Finding a crystal with a wanted elastic constant C12 among crystals with the rock-salt structure

Which of these 9 crystals with the rock-salt structure reaches an elastic constant C12 of 35.52 GPa, to within 4.00 GPa? To find out, we run LDA calculations in VASP 6.6.1, one crystal after another.

Each candidate's mean nearest-neighbour distance is known from previous calculations and is listed below.

| candidate | mean nearest-neighbour distance (Å) |
|---|---|
| ScGe | 2.6977 |
| ScN | 2.2173 |
| ScP | 2.6041 |
| ScBi | 2.9404 |
| KH | 2.7361 |
| VC | 2.0465 |
| SrTe | 3.2698 |
| CeTe | 3.0956 |
| ZrSi | 2.6560 |

The search draws on a trend seen in earlier results for crystals with the rock-salt structure: a larger mean nearest-neighbour distance mostly comes with a lower elastic constant C12.

We start with SrTe, which gives 10.56 GPa.

That is too low, so we move to a crystal with a smaller mean nearest-neighbour distance: CeTe, at 3.0956 Å. It gives 0.93 GPa.

The rule of thumb did not hold for CeTe, whose result moved away from the target. So mean nearest-neighbour distance alone does not decide it. We need to go up, so we try KH, whose mean nearest-neighbour distance of 2.7361 Å is smaller. The calculation gives 6.43 GPa.

Too low, so we pick a candidate with a smaller mean nearest-neighbour distance. ScP has 2.6041 Å and gives 36.59 GPa.

The result lies within the tolerance, which makes this crystal the answer.